Which of 11 crystals that contain vanadium has a Fermi velocity of 2.6 ×10⁵ m/s, within 0.1 ×10⁵ m/s? We answer this by calculating one candidate at a time with OFR2 in VASP. For every candidate, the mean atomic mass is known beforehand. It is given in the following table.

| candidate | mean atomic mass (u) |
|---|---|
| VRu3 (Cu3Au type) | 88.5 |
| VRh (CsCl type) | 76.9 |
| VRu (CsCl type) | 76.0 |
| VAu3 (Cu3Au type) | 160.5 |
| V2In (I4/mmm) | 72.2 |
| V2Al (I4/mmm) | 43.0 |
| VNi3 (I4/mmm) | 56.8 |
| V2Ga (I4/mmm) | 57.2 |
| V2Sn (I4/mmm) | 73.5 |
| VCu (CsCl type) | 57.2 |
| VRh3 (Cu3Au type) | 89.9 |

Earlier results for crystals that contain vanadium show that those with a higher mean atomic mass mostly have a higher Fermi velocity. This guides the choice of the next candidate.

We begin with VRh. Result: 3.2 ×10⁵ m/s. Since we are above the target, we move to a lower mean atomic mass. V2Ga, at 57.2 u, gives 2.7 ×10⁵ m/s. The search ends with V2Ga, whose value of 2.7 ×10⁵ m/s meets the target of 2.6 ×10⁵ m/s, after two runs.